# Screening crystals of space group P-4m2 for a wanted formation energy

This search covers 10 crystals of space group P-4m2 and looks for a formation energy of -2.5652 eV/atom within 0.1000 eV/atom, using optB88-vdW as implemented in SIESTA for one candidate after another.

Earlier calculations give the volume per atom for each candidate, as listed below.

```
candidate  volume per atom (Å³)
Si3Sn                    24.482
NbAlO4                   10.086
GaAlP2                   21.216
B2PN                      8.949
NbInO4                   11.649
Mn3SnC                   12.419
GaInP2                   23.915
Mn3SnN                   12.418
SiGe2Sn                  26.292
YNbO4                    11.684
```

To pick candidates we lean on earlier results for crystals of space group P-4m2: those with a larger volume per atom mostly have a higher formation energy.

For NbAlO4, the first candidate, the formation energy is -2.9807 eV/atom.

That is too low, so next we take a crystal with a larger volume per atom: Mn3SnN, whose volume per atom is 12.418 Å³. It gives -0.2611 eV/atom.

From the two latest results, a straight line gives a volume per atom of roughly 10.442 Å³. Among those left, NbInO4 is nearest with 11.649 Å³, and its result is -2.4092 eV/atom.

This search ended without a match. Going by the results so far and the rule that guided the search, the crystal we want should have a volume per atom between 10.086 Å³ and 11.649 Å³, but none of the candidates we have not yet tried falls in that range. The closest we came was NbInO4, at -2.4092 eV/atom.